Finding the biaxial strain in the (001) plane at which CuO (Cmce) has the required density

The aim is to find the biaxial strain in the (001) plane at which the density of CuO (Cmce) comes to 6.44 g/cm³, within 0.02 g/cm³, using r2SCAN+rVV10 calculations in VASP. The accessible settings are limited to -2.4, -1.2, 0, +1.2 and +2.4 %, and no intermediate values can be run.

At 0 %, the first run gives 6.63 g/cm³. So far the result is too high, and stretching a crystal usually lowers its density. This points to +2.4 % as the next setting, which yields 6.43 g/cm³. That result lies within the tolerance, so the search stops here after two runs.